## NbGe2B (R3m): setting the lattice parameter c by pressure

The question is which pressure brings the lattice parameter c of NbGe2B (R3m) to 19.5130 Å, within 0.0300 Å. Calculations with SevenNet-0 in SevenNet 0.13.0 answer it. Runs are possible only at 0, 5, 10, 15 and 20 GPa.

Run one is at 0 GPa. It gives 19.8534 Å. So far the result is too high. Since pressure usually shortens the lattice parameters, the next setting is 5 GPa. It gave 19.5118 Å. This meets the target of 19.5130 Å within the tolerance. The search stops after two runs. Between the runs, the value 19.5130 Å would fall at roughly 4.98 GPa.